The aim here is to find the pressure at which CdS (wurtzite) has a mean nearest-neighbour distance of 2.5368 Å, within 0.0030 Å. The mean nearest-neighbour distance was calculated with PBE in VASP. Only the settings 0, 1, 2, 3 and 4 GPa are accessible in these calculations.

At 0 GPa, the first calculation yields 2.5677 Å. At this point the value is too high. It is known that pressure usually brings the atoms closer together. Following this, we chose 2 GPa, which gives 2.5387 Å. That result lies within the tolerance, so the search stops after two runs.